**Finding a crystal with a chosen maximum atomic spin moment among films with (100) faces**

Among 10 films with (100) faces, one with a maximum atomic spin moment of 2.511 μB is wanted. Results within 0.030 μB count as a match. The maximum atomic spin moment comes from PBE+rVV10L calculations in VASP, done for one candidate after another. A relaxation with PBE was done first. The calculations here use the resulting structures. Earlier calculations give the density of states near the Fermi level for every candidate. We collect them in the following table.

| candidate | crystal structure | film | DOS within 0.2 eV of the Fermi level (states/eV per atom) |
|---|---|---|---|
| AlCoNi3Pt(100) | – | 13 Å, Al at the surface | 1.14 |
| FeCo(100) | – | 8 Å, Fe at the surface | 1.08 |
| Fe2Co3Pt(100) | – | 8 Å, Pt at the surface | 1.07 |
| CoNi3PtRu(100) | – | 13 Å, Ru at the surface | 1.41 |
| Na2Mn3Al5Ge5(100) | – | 10 Å, Na at the surface | 0.49 |
| CoNi3Pt2(100) | – | 13 Å, Pt at the surface | 1.39 |
| CoNi3PdPt(100) | – | 13 Å, Pd at the surface | 1.40 |
| MnAlGe(100) | – | 10 Å, Mn at the surface | 0.53 |
| CrFeBP(100) | Pmn2_1 | 6.8 Å | 0.69 |
| Mn3Al5Fe2Ge5(100) | – | 10 Å, Fe at the surface | 0.54 |

We use a trend to guide the search. For films with (100) faces, earlier results link a higher density of states near the Fermi level to a smaller maximum atomic spin moment in most cases. For the first run, I chose AlCoNi3Pt(100). Its calculated maximum atomic spin moment is 1.817 μB. The result falls short of the target. The next crystal needs a lower density of states near the Fermi level. MnAlGe(100) fits this with 0.53 states/eV per atom. Its result is 2.745 μB. I drew a straight line through the last two results. It meets the target at a density of states near the Fermi level of roughly 0.68 states/eV per atom. CrFeBP(100) is nearest to this, with 0.69 states/eV per atom, and gives 2.233 μB. From the last two results, a straight line points to a density of states near the Fermi level near 0.60 states/eV per atom. Among those left, Mn3Al5Fe2Ge5(100) has the closest value, 0.54 states/eV per atom. The calculation gives 2.353 μB. After four runs, no matching crystal was found. The search rule and the earlier results set the expected density of states near the Fermi level between 0.53 states/eV per atom and 0.54 states/eV per atom. However, no untried candidate has a density of states near the Fermi level in this interval. The nearest result belongs to Mn3Al5Fe2Ge5(100), with a value of 2.353 μB.